## Setting the lattice parameter c of SnO2 (rutile) by varying the share of Sn replaced by Ti

At which share of Sn replaced by Ti does the lattice parameter c of SnO2 (rutile) come to 2.95 Å, within 0.01 Å? This is determined with r2SCAN in the unnamed plane-wave code. No settings other than 0, 25, 50, 75 and 100 % were considered in the runs.

Starting at 50 %, a value of 3.09 Å is obtained. With the value too high and only one run available, the direction is unknown. A second run is therefore made at 75 %, giving 3.02 Å. A straight line through the last two runs reaches the target at about 100 %. The nearest available setting, 100 %, gives 2.95 Å. The target is thus met within the tolerance after three runs.

Each run described above is listed in the table, in order of execution.

| share replaced (%) | c (Å) |
|---|---|
| 50 | 3.09 |
| 75 | 3.02 |
| 100 | 2.95 |